### Search for a prescribed band gap among crystals of two elements

Which of 14 crystals of two elements has a band gap of 4.452 eV, within 0.400 eV? We calculate the band gap one candidate at a time with TASK in VASP. Geometries come from an earlier relaxation with HSE06+D3. Each candidate's mean atomic mass is available beforehand:

| candidate | structure | mean atomic mass (u) |
|---|---|---|
| InSe | R3m | 96.9 |
| CS2 | Cmce | 25.4 |
| PbF4 | C2/c | 56.6 |
| SiF4 | C2/c | 20.8 |
| CF4 | C2/c | 17.6 |
| GeF4 | C2/c | 29.7 |
| SnS2 | P6_3mc | 60.9 |
| CO2 | Cmce | 14.7 |
| SeC | Pnma | 45.5 |
| CS2 | P4_2/mnm | 25.4 |
| SnF4 | C2/c | 38.9 |
| PtS2 | CdI2 type | 86.4 |
| Se2C | Cmce | 56.7 |
| Al2Se5 | C2/m | 64.1 |

Among crystals of two elements, a higher mean atomic mass has mostly gone with a smaller band gap in earlier results, and this guides the search.

1. For CF4, the first candidate, the band gap is 13.336 eV.
2. The result exceeds the target. Next is PtS2, with a higher mean atomic mass of 86.4 u, which yields 1.106 eV.
3. A straight line through the last two results puts the target at a mean atomic mass of about 67.6 u. Of the remaining candidates, Al2Se5 (64.1 u) comes nearest and gives 2.025 eV.
4. To raise the result, the next candidate has a lower mean atomic mass: SeC at 45.5 u, yielding 3.683 eV.
5. A linear estimate places the target near a mean atomic mass of 36.9 u. The closest remaining candidate, SnF4 at 38.9 u, yields 4.602 eV.

The search stops here: this is the crystal sought.